## Finding the share of Sn replaced by Si that gives Li2SnF6 (P321) the right band gap

At what share of Sn replaced by Si does Li2SnF6 (P321) arrive at a band gap of 8.344 eV, give or take 0.100 eV? The search below answers this with PBEsol calculations in the unnamed code. Runs are available at 0, 33.3, 66.7 and 100 % and at no other settings.

At 0 %, the opening run comes out at 5.396 eV. The search began at the edge of the range, where the result turned out too low. That narrowed the options to settings on one side only, and the following run, with 66.7 %, gives 5.987 eV. That moved in the right direction without quite getting there, and a run further on at 100 % gives 8.310 eV. This result is close enough to the target of 8.344 eV, and the search stops.